Share of Cu replaced by Ag as a means of setting the mean nearest-neighbour distance of Cu2GeS3 (Imm2)

At which share of Cu replaced by Ag does the mean nearest-neighbour distance of Cu2GeS3 (Imm2) reach 2.29 Å, within 0.01 Å? Calculations with PET-OMAD-S in UPET are used to answer this. Calculations are available at 0, 25, 50, 75 and 100 % and at no other settings.

A first calculation is made at 0 % and returns 2.24 Å. The first run was placed at one end of the range of settings, and its result came out too low. Only settings on one side are left to try, so the search moves to 50 %, which gives 2.27 Å.

A linear estimate from the last two results puts the target near 83 %. The closest setting that can be used is 75 %, where the result is 2.29 Å. The target of 2.29 Å is thereby met within the tolerance, after three runs in all.

All runs described above are collected in the following table, in the order in which they were carried out.

| share replaced (%) | mean nearest-neighbour distance (Å) |
|---|---|
| 0 | 2.24 |
| 50 | 2.27 |
| 75 | 2.29 |